Tuning the c-axis lattice thermal conductivity at 300 K of SnO2 (rutile) by biaxial strain in the (001) plane

Calculations with PET-MAD-S 1.6 in UPET 0.3.1 were used to locate the biaxial strain in the (001) plane at which the c-axis lattice thermal conductivity at 300 K of SnO2 (rutile) came to 57.20 W/(m K), within 0.06 W/(m K). Only the settings -0.75, 0, +0.75 and +1.5 % were available for the calculations.

We started at −0.75 % and obtained 55.99 W/(m K).

Since the opening run at an outermost setting fell short of the target, the search continued on the one remaining side, with 0 %, which yielded 56.44 W/(m K).

A linear estimate based on the last two runs gave about +1.27 %, and the next calculation was made at the nearest setting, +1.5 %. It gave 57.18 W/(m K).

This value fell within the tolerance, so the search was concluded after three runs.

The runs described above were made in the order shown below.

<table>
<tr><th>strain (%)</th><th>c-axis lattice thermal conductivity at 300 K (W/(m K))</th></tr>
<tr><td>−0.75</td><td>55.99</td></tr>
<tr><td>0</td><td>56.44</td></tr>
<tr><td>1.5</td><td>57.18</td></tr>
</table>